The search determines the biaxial strain in the (10-10) plane at which the band gap of BN (wurtzite) reaches 9.48 eV to within 0.03 eV, using GFN1-xTB calculations in tblite 0.8.0. The runs are restricted to 0, +0.5, +1 and +1.5 %.

The search starts at 0 %, with 9.66 eV.

Since the result at the extreme setting was already too high, the search continues on the one remaining side with +1 %, which gives 9.29 eV.

A straight line through the last two runs reaches the target at about +0.49 %, and the nearest available setting, +0.5 %, gives 9.50 eV.

This is within the tolerance of the target, and the search ends.

The following table lists all runs in chronological order.

| strain (%) | band gap (eV) |
|---|---|
| 0 | 9.66 |
| 1 | 9.29 |
| 0.5 | 9.50 |